To find the share of Si replaced by Ge at which Si3SnO8 (C2/m) has a lattice parameter a of 8.670 Å (within 0.020 Å), I did a series of PBEsol runs with VASP 6.6.1. We can run at 0, 33.3, 66.7 and 100 %, but not at anything in between or beyond those.

To begin with I did a run at 0 % and got 8.576 Å. The first run used a setting at one end of the range, and its result was too low. That leaves only the settings on one side, so I tried 66.7 % next, which gave 8.844 Å. Going by a straight line through the two most recent runs, the target should lie near 23 %. I used the nearest available setting, 33.3 %, which gave 8.665 Å. That falls within the tolerance, so no further runs were needed.